Which of 14 crystals with the half-Heusler structure has a maximum zone-centre phonon frequency without LO shift of 145 cm⁻¹, within 6 cm⁻¹? Candidates are calculated one by one with r2SCAN in the unnamed plane-wave code. Earlier calculations supply volume per atom for all candidates, listed below.

```json
[
  {"candidate": "YPtSb", "volume per atom (Å³)": 23.8},
  {"candidate": "NiPbC", "volume per atom (Å³)": 15.5},
  {"candidate": "ScPtSb", "volume per atom (Å³)": 21.4},
  {"candidate": "NbNiSi", "volume per atom (Å³)": 15.0},
  {"candidate": "VCoSi", "volume per atom (Å³)": 13.0},
  {"candidate": "ZrPtSn", "volume per atom (Å³)": 21.6},
  {"candidate": "VRuSi", "volume per atom (Å³)": 15.3},
  {"candidate": "CuAgPt", "volume per atom (Å³)": 16.5},
  {"candidate": "NiRuSi", "volume per atom (Å³)": 13.6},
  {"candidate": "ScPdSn", "volume per atom (Å³)": 21.5},
  {"candidate": "HfPtSn", "volume per atom (Å³)": 21.3},
  {"candidate": "TiPtSn", "volume per atom (Å³)": 19.7},
  {"candidate": "ThPtSn", "volume per atom (Å³)": 26.2},
  {"candidate": "ThPdSn", "volume per atom (Å³)": 26.0}
]
```

Earlier results for crystals with the half-Heusler structure show that a larger volume per atom mostly comes with a lower maximum zone-centre phonon frequency without LO shift. This guides the choice of candidate. ScPdSn is run first and gives 208 cm⁻¹. The result is above target, so ThPtSn, with a larger volume per atom of 26.2 Å³, is next. It gives 142 cm⁻¹. The result is close enough to 145 cm⁻¹, so this crystal is the one. Search finished.